Search over share of Al replaced by Ga for a target volume per atom in Y3Al3In2N8 (Cm)

Goal: find the share of Al replaced by Ga at which the volume per atom of Y3Al3In2N8 (Cm) reaches 12.205 Å³, within 0.020 Å³. We run PBEsol calculations in VASP 6.6.1. The setup allows runs at 0, 33.3, 66.7 and 100 % and at no other settings.

Starting point 0 %. Result: 11.734 Å³. The value from the first run, at an end of the range, is too low. The search therefore continues on the remaining side with 33.3 %, and the result is 11.905 Å³. Drawing a straight line through the last two points puts the target near 92 %. At 100 %, the nearest option, we obtain 12.202 Å³. This meets the target of 12.205 Å³, so no further runs are needed.

Here are the runs from this entry, in the order they ran.

| share replaced (%) | volume per atom (Å³) |
|---|---|
| 0 | 11.734 |
| 33.3 | 11.905 |
| 100 | 12.202 |